Question: at what share of Fe replaced by Ni is the lattice parameter c of MnFe2Co (P2/m) equal to 4.7021 Å, within 0.0003 Å? Method: PBE calculations with the unnamed plane-wave code. The choice is limited to 0, 6.25, 12.5 and 25 %, the only settings at which runs can be made.

A first run at 0 % gives 4.7016 Å. The first result, taken at an end of the range, was too low. That leaves settings on one side only, so we go on with 6.25 %, which yields 4.7031 Å. The target of 4.7021 Å lies between the results for 0 % and 6.25 %, yet both miss the tolerance. We therefore report 0 %, the closer one, with 4.7016 Å. Drawing a line between the two results, we would reach the target near 2.1 %.